In this example, the question is at which strain along [010] under uniaxial stress the minimum direct gap of GeSe (Pnma) reaches 0.966 eV, within 0.006 eV. To answer it, we run calculations with r2SCAN+rVV10 in the unnamed code. In this tutorial, the only settings we can run are -1, -0.5, 0, +0.5 and +1 %.

Starting at 0 %, the result is 1.017 eV.

That is too high. With only one run, we do not yet know which way to go, so a second run is made at -1 %. It gives 0.962 eV.

This result is close enough to the target of 0.966 eV, and the search stops here after two runs.